The target is a longitudinal speed of sound of 4.0 km/s, with a tolerance of 0.1 km/s. The candidates are 13 crystals that contain lead. The longitudinal speed of sound comes from MACE-MPA-0+D3(BJ) calculations in MACE, one crystal at a time. Earlier calculations provide these values of the volume per atom:

```
candidate          structure  volume per atom (Å³)
BaSn2PbO6               Pmm2                 14.22
La2TiPbO6                R-3                 14.91
BaHf2PbO6               Pmm2                 14.52
GePbN2O                   Cm                 16.33
RbPbI3      cubic perovskite                 49.99
Cs2PbSe3                C2/m                 39.95
HfTi2Pb3O9                Cm                 13.30
ScTaPb2O6             P2_1/c                 13.51
Zn2GePb2O8              C2/m                 13.40
Mg2Pb3SeS4               R3m                 22.91
Ti2SnPbO6             P4/mmm                 12.19
TiPbSeO2              P4/mmm                 16.18
Sr2SnPbO6              Fm-3m                 14.57
```

For crystals that contain lead, the longitudinal speed of sound mostly falls as the volume per atom rises. Earlier results show this. The choice of the next candidate follows it.

1. Starting with Ti2SnPbO6 gives 6.7 km/s.
2. This is too high. A crystal with a larger volume per atom is next: Cs2PbSe3, with 39.95 Å³. It gives 2.1 km/s.
3. The value falls short. Moving to a smaller volume per atom, the next candidate is Mg2Pb3SeS4 (22.91 Å³). It gives 4.0 km/s.

This crystal is the match. The search took three runs.